The question is which of 8 crystals that contain beryllium has a bulk modulus of 183 GPa, within 5 GPa. I calculate the bulk modulus with r2SCAN+rVV10 in the unnamed plane-wave code, one candidate at a time. The table below lists the formation energy of each candidate from earlier calculations.

```
candidate,structure,formation energy (eV/atom)
ZnBe3Te2SeS,Cm,-0.687
Be3CoO4,I-42m,-2.445
Be3CdO4,I-42m,-2.355
Be3HgO4,I-42m,-2.083
ZnBe3TeSe2S,Cm,-0.811
CaBe3O4,I-42m,-2.777
MgBe3O4,I-42m,-2.886
ZnBe3O4,I-42m,-2.604
```

Earlier results for crystals that contain beryllium show that those with a higher formation energy mostly have a lower bulk modulus. This relation guides the choice among the candidates.

Starting with ZnBe3Te2SeS, I obtain a bulk modulus of 69 GPa. Below the target, so next comes Be3CoO4, whose formation energy is lower at -2.445 eV/atom. It gives 204 GPa. A straight line through the last two points gives a target formation energy of roughly -2.172 eV/atom. Among those left, Be3HgO4 is closest at -2.083 eV/atom, and its result is 183 GPa. That matches the target of 183 GPa, and the search ends after three runs.